**Screening crystals of space group Pm-3m that contain arsenic for a specified mean nearest-neighbour distance**

A crystal with a mean nearest-neighbour distance of 2.68 Å, within 0.02 Å, was sought among 10 crystals of space group Pm-3m that contain arsenic. The mean nearest-neighbour distance was calculated for one candidate after another with PBE in GPAW. The following table lists the mean atomic mass of each candidate, as already known:

| candidate | mean atomic mass (u) |
|---|---|
| Al4As3P | 45.5 |
| Sn4SbAs3 | 102.7 |
| Ca3AsN | 41.8 |
| GaAl3As4 | 56.3 |
| As | 74.9 |
| Al4AsP3 | 34.5 |
| Ga3AlAs4 | 67.0 |
| Sn4Sb3As | 114.4 |
| Sr3BiAs | 109.4 |
| ScSn3As4 | 87.6 |

Among crystals of space group Pm-3m that contain arsenic, earlier results indicate that the mean nearest-neighbour distance is mostly larger where the mean atomic mass is higher. This served as a guide in the search.

For Sn4SbAs3, the first candidate, the mean nearest-neighbour distance came out as 2.95 Å.

Too high a result was obtained, and the next candidate, Ga3AlAs4, was picked for its lower mean atomic mass of 67.0 u. Its result is 2.69 Å.

With this value the target of 2.68 Å is reached within the tolerance, and this crystal was taken as the answer after two runs.